Target band gap within crystals that contain aluminium: candidate search

The search covers 15 crystals that contain aluminium, with a target band gap of 4.1 eV and a tolerance of 0.1 eV. Calculations are made with revPBE in ABINIT 10.8.3, one candidate at a time. Relaxation of the crystal structures had been carried out with PBE in advance. For each candidate, the known mean atomic mass is given in the following table.

```
candidate	mean atomic mass (u)
InAlN2 (P3m1)	42
AlBSbAs (Pmm2)	59
ScAlN2 (P3m1)	25
AlGa3P4 (P-43m)	45
AlGa5As5P (P3m1)	65
GaAlP2 (Ima2)	40
Al2AsP (R3m)	40
YAlN2 (P3m1)	36
HfAl (WC type)	103
AlN (wurtzite)	20
TaAlO4 (I4_1md)	45
RbHf2AlO6 (P4/mmm)	57
AlBSbP (Pmm2)	48
Al3GaP4 (P-43m)	34
AlGa2As3 (P3m1)	65
```

Among crystals that contain aluminium, a higher mean atomic mass has mostly been found together with a smaller band gap in earlier calculations, and the search is guided accordingly.

First, HfAl is calculated. Its band gap is 0.0 eV. Since the value is too low, Al3GaP4 is calculated next for its lower mean atomic mass of 34 u. The result is 1.7 eV. Too low. A lower mean atomic mass is chosen next, that of AlN (20 u), which yields 4.1 eV. The search among the crystals ends here, since this one fulfils the condition.